**Finding the strain along [100] under uniaxial stress that gives GaTlTeSe (Fmmm) a chosen density**

This section determines the strain along [100] under uniaxial stress that brings the density of GaTlTeSe (Fmmm) to 6.577 g/cm³ within 0.007 g/cm³. The calculations use PBE in GPAW 26.7.0. The setting must come from the list -2, -1, 0, +1 and +2 %, as these are the only values at which a run is possible.

The search opens with a run at 0 %. It yields 6.626 g/cm³. So far the value is too high. Given that stretching a crystal usually lowers its density, the search turns to +2 %, where the calculation yields 6.556 g/cm³. The last two runs, joined by a straight line, point to roughly +1.4 %. We choose +1 %, the nearest available setting, and find 6.592 g/cm³. The search ends without a setting inside the tolerance. The results for +1 % and +2 %, which are adjacent, bracket the target 6.577 g/cm³. Of these, +1 % comes closest and gives 6.592 g/cm³. Interpolating linearly between them yields about +1.4 % for the target.